## Search of crystals of three elements for a set value of longitudinal speed of sound

A longitudinal speed of sound of 2.93 km/s, to within 0.20 km/s, is sought among 10 crystals of three elements. Each candidate in turn is calculated with MACE-MPA-0 in MACE 0.3.16. Values of the mean nearest-neighbour distance for all candidates, obtained in earlier calculations, are collected in the table below.

| candidate | structure | mean nearest-neighbour distance (Å) |
|---|---|---|
| Ti2NbN3 | Immm | 2.11 |
| SnPbP2 | P2/c | 2.44 |
| HgPd2Pt | C2/m | 2.82 |
| Cs5Sr2As3 | I4/mmm | 3.56 |
| Fe2CoNi | Pmmm | 2.52 |
| CoPd3Si8 | Pmmm | 2.40 |
| Ni3PdSi8 | Cmmm | 2.37 |
| In2Ni3Au2 | Cm | 2.55 |
| Zr4C3N | Pm-3m | 2.34 |
| Mg5Te4S | R3m | 2.71 |

Among crystals of three elements, a larger mean nearest-neighbour distance has mostly gone with a lower longitudinal speed of sound in earlier results, and the choice of candidates is guided by this.

The first calculation, for In2Ni3Au2, yields 3.29 km/s. The result is above the target, which points to a crystal with a larger mean nearest-neighbour distance. Mg5Te4S, whose mean nearest-neighbour distance is 2.71 Å, gives 4.15 km/s. With Mg5Te4S the result moves the wrong way, so the mean nearest-neighbour distance is only a rough guide. The search continues from here. Since the result exceeds the target, HgPd2Pt is chosen next for its larger mean nearest-neighbour distance of 2.82 Å. Its value is 3.71 km/s. Since the result exceeds the target, Cs5Sr2As3 is chosen next for its larger mean nearest-neighbour distance of 3.56 Å. Its value is 2.77 km/s. Being within the tolerance, this crystal satisfies the search, and no further candidates are examined.